# Locating the pressure that sets the volume per atom of AlInAs2 (P-4m2)

The question was at which pressure the volume per atom of AlInAs2 (P-4m2) comes to 24.7 Å³, within 0.1 Å³. We answered it with PBEsol calculations in VASP. No setting other than 0, 0.5, 1 and 2 GPa is accessible to the calculations.

At 1 GPa, the first calculation gave 25.0 Å³. So far the result is too high. It is known that pressure lowers the volume per atom. The search therefore moves to 2 GPa. There the value is 24.7 Å³. This meets the tolerance. In total, the search required two runs.